## Finding the pressure at which Te (P3_121) reached a chosen density

We searched for the pressure at which Te (P3_121) had a density of 6.855 g/cm³, allowing a deviation of 0.050 g/cm³. All runs used LDA in Quantum ESPRESSO 7.5. We restricted ourselves to 0, 2, 4 and 8 GPa, because no calculations could be carried out at any other setting.

We started at 4 GPa and got 7.364 g/cm³.

We were too high at this stage. Since pressure raises the density, we moved to 0 GPa, on the side that should correct this. That run gave 6.823 g/cm³.

This met the target of 6.855 g/cm³ within the tolerance, so we stopped.

An interpolation between the runs put the exact value of 6.855 g/cm³ at about 0.24 GPa.